# Setting the band gap of GaIn3P4 (Amm2) by biaxial strain in the (001) plane

Objective: find the biaxial strain in the (001) plane at which the band gap of GaIn3P4 (Amm2) reaches 1.20 eV, within 0.01 eV. Method: HSE06@PBE calculations in GPAW. Structural relaxation was done separately, with PBEsol, prior to these calculations. Runs are available only at the following settings: -1.5, -0.75, 0, +0.75 and +1.5 %.

A first calculation at 0 % returns 1.34 eV. The result is above the target. A second run at +1.5 % is needed to see which way to go, and it gives 1.20 eV. The result meets the target of 1.20 eV within tolerance. The search ends after two runs.